For Al2AsP (Pmn2_1), we seek the strain along [010] under uniaxial stress that yields a minimum direct gap of 1.807 eV to within 0.002 eV, by means of OFR2 calculations in VASP. The crystal structures had previously been relaxed with PBEsol. No settings other than -2.4, -1.2, 0, +1.2 and +2.4 % were included in the calculations.

Starting at −2.4 %, we obtain 1.609 eV.

With the extreme setting yielding an insufficient value in the first run, the remaining candidates all lie on a single side. The subsequent calculation at 0 % returns 1.766 eV.

The last step went the right way but stopped short of the target, so +2.4 % is tried next, returning 1.813 eV.

The target lies between the results at 0 % and +2.4 %, so the next run is at +1.2 %, which yields 1.808 eV.

Agreement with 1.807 eV is thus achieved within the tolerance, concluding the search after four runs.

The runs are tabulated below in the order in which they were made.

| strain (%) | minimum direct gap (eV) |
|---|---|
| −2.4 | 1.609 |
| 0 | 1.766 |
| 2.4 | 1.813 |
| 1.2 | 1.808 |